At what strain along [001] under uniaxial stress does BaCdBiF (P4/nmm) have a band gap of 1.491 eV, to within 0.008 eV? I find out with calculations in GPAW, using PBE0@PBE. Before these calculations I relaxed the crystal structures with a different method, PBE. I can only run calculations at the following settings: -1, 0, +1 and +2 %.

The first run, at -1 %, gives 1.387 eV.

I began at an extreme setting, and the value came out too low. That leaves the settings on a single side, and of these I take +1 % next. The result is 1.471 eV.

That moved toward the target without reaching it. I continue in the same direction to +2 % and get 1.510 eV.

No available setting meets the target. The neighbouring settings +1 % and +2 % give results on either side of 1.491 eV, and neither is close enough. I report +2 % as the closest, with 1.510 eV, and estimate by linear interpolation that the target would be reached at about +1.5 %.

Below, in order of execution, are all the runs covered in this entry.

| strain (%) | band gap (eV) |
|---|---|
| -1 | 1.387 |
| 1 | 1.471 |
| 2 | 1.510 |